Here the search is over 11 films with (10-10) faces for a surface energy of 0.9 J/m², allowing 0.1 J/m². The calculations are done one at a time with PET-OMAD-S+D3(BJ) in UPET 0.3.1. For each candidate we already have the mean nearest-neighbour distance from earlier calculations:

<table>
<tr><th>candidate</th><th>crystal structure</th><th>film</th><th>mean nearest-neighbour distance (Å)</th></tr>
<tr><td>GaN(10-10)</td><td>wurtzite</td><td>11.0 Å</td><td>1.8874</td></tr>
<tr><td>Al6SbAs3P2(10-10)</td><td>P31m</td><td>18.1 Å</td><td>2.3918</td></tr>
<tr><td>InP(10-10)</td><td>wurtzite</td><td>10.8 Å</td><td>2.4934</td></tr>
<tr><td>AlGa5N6(10-10)</td><td>P31m</td><td>9.5 Å</td><td>1.8806</td></tr>
<tr><td>InAs(10-10)</td><td>wurtzite</td><td>7.4 Å</td><td>2.5834</td></tr>
<tr><td>ScGaN2(10-10)</td><td>R-3m</td><td>3.6 Å</td><td>1.9780</td></tr>
<tr><td>AlN(10-10)</td><td>wurtzite</td><td>8.1 Å</td><td>1.8203</td></tr>
<tr><td>AlP(10-10)</td><td>wurtzite</td><td>13.3 Å</td><td>2.3194</td></tr>
<tr><td>CdS(10-10)</td><td>wurtzite</td><td>3.6 Å</td><td>2.4349</td></tr>
<tr><td>ZnS(10-10)</td><td>wurtzite</td><td>13.1 Å</td><td>2.2633</td></tr>
<tr><td>GaAs(10-10)</td><td>wurtzite</td><td>10.3 Å</td><td>2.4044</td></tr>
</table>

Earlier results for films with (10-10) faces suggest that a larger mean nearest-neighbour distance usually goes with a lower surface energy, and we use that to guide the choice. Starting with ScGaN2(10-10), the calculated surface energy is 2.3 J/m². Too high, so the next choice is InP(10-10), whose mean nearest-neighbour distance is larger at 2.4934 Å. The result is 0.9 J/m². So InP(10-10) is the answer, with 0.9 J/m². In total this needed two runs.